## Biaxial strain in the (001) plane as a control on the Fermi velocity of InAg (C2/m)

We search for the biaxial strain in the (001) plane that brings the Fermi velocity of InAg (C2/m) to 11.885 ×10⁵ m/s, with a tolerance of 0.020 ×10⁵ m/s. Each run uses LDA (VWN) in FLEUR. The geometries used here come from earlier relaxations with r2SCAN. The choice of settings is limited to -1.5, 0, +1.5 and +3 %.

We start at +3 % and obtain 11.739 ×10⁵ m/s. The first result, taken at an end of the range, was too low. This leaves only one direction open. Running with +1.5 % gives 11.887 ×10⁵ m/s. The deviation from the target of 11.885 ×10⁵ m/s is within the tolerance, so no further runs are needed. An interpolation between the runs places exactly 11.885 ×10⁵ m/s at about +1.52 %.